Goal: find the thickness of a film with (10-10) faces at which the mean nearest-neighbour distance of MoN (P6_3/mmc) reaches 2.1270 Å, within 0.0020 Å. Calculations with PBE in Quantum ESPRESSO 7.5 are used to answer this. Of all possible settings, only 4.9, 7.4, 9.9 and 12.4 Å can be used in a run.

Starting point 12.4 Å yields 2.1321 Å. With the starting run at the edge of the range and its value too high, all remaining candidates lie on one side. Result for 7.4 Å: 2.1202 Å.

The target lies between the results at 7.4 Å and 12.4 Å, so the next run is at 9.9 Å, between the two. It gives 2.1278 Å. That is within tolerance, so the search stops here.